Target strain normal to the plane of MgZnSn2O6 (R3): scan over biaxial strain in the (0001) plane

The question was at which biaxial strain in the (0001) plane the strain normal to the plane of MgZnSn2O6 (R3) would come to 1.231 %, with a tolerance of 0.100 %. Calculations with PBEsol in the unnamed plane-wave code were used to answer it. Runs could be carried out only at -1.5, -0.75, +0.75 and +1.5 %.

Starting at +0.75 %, the calculation returned -0.605 %. The next setting followed from physics: a crystal that is stretched in a plane usually gets thinner across it. As the value was too low, we ran -1.5 %, which gave 1.260 %. This met the requirement, and no further runs were made. Interpolation between the runs placed the exact value of 1.231 % at about -1.465 %.